On the pressure at which CdF2 (fluorite) attains a set elastic constant C11

The search concerns CdF2 (fluorite): which pressure gives an elastic constant C11 of 207.75 GPa, within 3.00 GPa? It is carried out with PBEsol in VASP. Calculations are possible at 0, 2.5, 5 and 10 GPa and at no other setting.

The first run is made at 0 GPa. Result: 182.18 GPa. The result from the first run, made at one end of the settings, is too low. The search is thus confined to one side, and 5 GPa follows. The value obtained is 208.28 GPa. The target of 207.75 GPa is met within the tolerance. The search is complete after two runs. By interpolation, the exact target of 207.75 GPa corresponds to about 4.90 GPa.